The question is which biaxial strain in the (0001) plane gives Si3C (R3m) a density of 2.572 g/cm³, with a tolerance of 0.007 g/cm³. Runs with MEAM in LAMMPS 22 Jul 2025 settle it. Our calculations admit no settings other than -1.2, 0, +1.2 and +2.4 %.

The first run, at 0 %, gives 2.615 g/cm³.

The value so far is too high. Since stretching a crystal usually lowers its density, the next run moves to +1.2 %, which gives 2.570 g/cm³. This lies within the tolerance, and the search ends after two runs.